We want to find the biaxial strain in the plane normal to [111] at which BaZrO3 (cubic perovskite) has a pressure of 3.26 GPa, within 0.20 GPa. The runs are done with PBEsol in the unnamed code. Keep in mind that calculations are available only at -2.5, -2, -1.5, -1 and −0.5 %, so the answer has to be one of these settings.

We start at −1 % and obtain 2.05 GPa. So far the result is too low. Recall that stretching a crystal lowers the pressure in it. Following that, we try −2 % next and obtain 4.20 GPa. A straight line through the last two runs reaches the target at about −1.56 %. The nearest available setting is −1.5 %, which gives 3.12 GPa. The target is met within the tolerance, and the search is complete.